I looked for the thickness of a film with (11-20) faces that brings the surface energy of MgSiN2 (R3m) to 1.21 J/m², within 0.01 J/m², using SevenNet-0 in SevenNet 0.13.0 and trying one setting after another. Bear in mind that the calculations can be set up at 4.6, 6.2, 7.7 and 9.3 Å and at no other settings.

The first setting was 6.2 Å, with a result of 1.05 J/m². Since the result was too low and one point alone gives no direction, I added a run at 7.7 Å, which came out at 0.99 J/m². This was in the wrong direction, so I switched to 4.6 Å, on the other side, and got 1.21 J/m². Since this lies within the tolerance, the search was complete after three runs.

Here are all the runs I just described, in the order I made them:

```
thickness (Å),surface energy (J/m²)
6.2,1.05
7.7,0.99
4.6,1.21
```